At which biaxial strain in the (110) plane does the volume per atom of HfTiNbN3 (I4mm) reach 10.4 Å³, within 0.1 Å³? I answered this with PBEsol calculations in VASP 6.6.1. Runs are possible at -1.5, 0, +1.5 and +3 % and at no other settings.

Starting at -1.5 %, I get 10.2 Å³.

The result so far is too low. Since stretching a crystal usually gives it more volume, I moved to 0 %, which gives 10.5 Å³. That is close enough to 10.4 Å³, so I ended the search here.